This search concerns Na3I2Br (P-3m1). We want its maximum zone-centre phonon frequency without LO shift to come to 174.68 cm⁻¹, within 0.50 cm⁻¹, by choosing the biaxial strain in the (0001) plane. Each setting is calculated with PBE in VASP. Only a fixed set of settings is available. These are 0, +1, +2 and +3 %.

We start at +3 %. The result is 160.05 cm⁻¹.

The first run used the setting at one end of the range, and its result was too low. Only settings on one side of it are left. The next run uses +2 %. It gives 171.20 cm⁻¹.

The result moved toward the target and stopped short. The next setting is +1 %, further on. It yields 173.52 cm⁻¹.

The last step went the right way but not far enough. So we go further, to 0 %. It gives 174.89 cm⁻¹.

The tolerance is met. The search took four runs in total.